# Searching tin-doped crystals for a target substitution energy

Which of these 10 tin-doped crystals has a substitution energy of 0.45 eV, within 0.08 eV? The substitution energy is calculated for one candidate at a time with r2SCAN in VASP.

Here is the distance to the site's neighbours of each candidate, from earlier calculations.

```
candidate    crystal structure                      defect  mean distance to neighbours (Å)
InTlSe2                 I4/mcm  Sn-doped, cell of 32 atoms                            2.717
AlInB2P4                  Amm2  Sn-doped, cell of 32 atoms                            2.475
SrAl2Si2                 P-3m1  Sn-doped, cell of 30 atoms                            2.647
Ga4In2Sb3P3               Pmm2  Sn-doped, cell of 24 atoms                            2.755
Ti2CuSb3                 P-4m2  Sn-doped, cell of 24 atoms                            2.909
Al5Co2                P6_3/mmc  Sn-doped, cell of 28 atoms                            2.652
SiGe                      R-3m  Sn-doped, cell of 32 atoms                            2.549
Sc2AlGaO6                   R3  Sn-doped, cell of 40 atoms                            2.195
GaAg2                    P-62m  Sn-doped, cell of 27 atoms                            2.923
LaRhGe3                   I4mm  Sn-doped, cell of 25 atoms                            2.696
```

In earlier results for tin-doped crystals, the substitution energy was mostly lower where the distance to the site's neighbours was larger. This helps decide which candidate to try.

The first candidate is Sn-doped Sc2AlGaO6. Its substitution energy comes out at 2.95 eV.

Since the result is too high, we turn to Sn-doped Ga4In2Sb3P3, which has a larger distance to the site's neighbours (2.755 Å). It gives 1.06 eV.

That is above the target. A crystal with a larger distance to the site's neighbours should help, so Sn-doped Ti2CuSb3 (2.909 Å) is next, giving 0.69 eV.

The result is too high. We move to Sn-doped GaAg2, whose distance to the site's neighbours is larger at 2.923 Å, and get 0.47 eV.

This is the crystal we were looking for, so the search stops here.